Adjusting the pressure to reach a target mean nearest-neighbour distance in AlGaSbAs (P3m1)

For AlGaSbAs (P3m1), a mean nearest-neighbour distance of 2.496 Å is wanted, with a tolerance of 0.001 Å. The pressure is changed from run to run, and the mean nearest-neighbour distance is calculated each time with PBEsol in VASP. Runs are restricted to a fixed set of settings, namely 0, 0.5, 1 and 1.5 GPa.

A value of 2.509 Å is found in the first run, which is made at 0 GPa.

A value that is too high has been obtained. As pressure usually brings the atoms closer together, the next run is made at 1 GPa. This run yields 2.496 Å. The difference from the target, 2.496 Å, is now within the tolerance, so the search can be ended.